## Computational screening of crystals of three elements by density of states near the Fermi level

We seek, among 8 crystals of three elements, a crystal whose density of states near the Fermi level equals 0.347 states/eV per atom to within 0.020 states/eV per atom. Each candidate is computed in turn with PBEsol in Quantum ESPRESSO. Before the present calculations, each structure was relaxed with PBE+D3(BJ).

Each candidate's mean atomic mass, available beforehand, is tabulated below.

| candidate | structure | mean atomic mass (u) |
|---|---|---|
| LiTi3S6 | P-3m1 | 34.3 |
| TaSeS | P-6m2 | 97.3 |
| NiSbTe4 | P2/m | 115.1 |
| TiSeS | P3m1 | 53.0 |
| TiSnSe4 | P2/m | 80.4 |
| VInSe4 | P2/m | 80.3 |
| VReS4 | P-6m2 | 60.9 |
| B3SbN4 | Pmm2 | 26.3 |

Among crystals of three elements, a higher mean atomic mass has mostly gone with a higher density of states near the Fermi level in earlier results. The choice of candidates follows this trend. The calculation for B3SbN4 comes first and returns 0.217 states/eV per atom. A higher mean atomic mass is needed, and LiTi3S6 (34.3 u) is calculated next, returning 0.357 states/eV per atom. Matching the target of 0.347 states/eV per atom, this crystal is the one sought, found after two runs.